# Search among crystals of space group P4/mmm that contain germanium for a given transverse speed of sound

A transverse speed of sound of 2.717 km/s, within 0.060 km/s, is the target for a search among 11 crystals of space group P4/mmm that contain germanium. The calculations use PET-OMat-S in UPET 0.3.1, one candidate after another.

The mean atomic mass of each candidate is already known:

```json
[
  {"candidate": "MnFe6Ge", "mean atomic mass (u)": 57.83},
  {"candidate": "Mn6GePb", "mean atomic mass (u)": 76.18},
  {"candidate": "NiRuGe2", "mean atomic mass (u)": 76.26},
  {"candidate": "GeSnS2", "mean atomic mass (u)": 63.86},
  {"candidate": "NbMoGe4", "mean atomic mass (u)": 79.90},
  {"candidate": "Mg4SiGe", "mean atomic mass (u)": 32.99},
  {"candidate": "Zn2Ru4GeSn", "mean atomic mass (u)": 90.80},
  {"candidate": "Mn6GaGe", "mean atomic mass (u)": 59.00},
  {"candidate": "GePb3S4", "mean atomic mass (u)": 102.81},
  {"candidate": "HfZn2Ge", "mean atomic mass (u)": 95.47},
  {"candidate": "Fe6CoGe", "mean atomic mass (u)": 58.33}
]
```

Among crystals of space group P4/mmm that contain germanium, a higher mean atomic mass has mostly gone with a lower transverse speed of sound in earlier results, and the search uses this as a guide.

For the first candidate, GeSnS2, the transverse speed of sound comes out as 2.421 km/s.

To raise the result, a crystal with a lower mean atomic mass is taken: Fe6CoGe (58.33 u). Its result is 2.830 km/s.

A straight line through the last two results puts the target at a mean atomic mass of about 59.86 u. Of the crystals left, Mn6GaGe comes nearest (59.00 u) and gives 2.745 km/s.

Mn6GaGe meets the target with 2.745 km/s, after three runs.